We want the pressure that brings the elastic constant C11 of TaC (rock salt) to 800 GPa. A deviation of up to 4 GPa is accepted. The runs use PBEsol, in VASP 6.6.1. Calculations can be run at 0, 2.5, 5 and 7.5 GPa, and at no other setting.

A first calculation at 0 GPa gives 775 GPa. Starting at an extreme setting gave a value that was too low. Only one direction is now open. The next run uses 2.5 GPa and returns 799 GPa. That lies within the tolerance. The search is complete after two runs.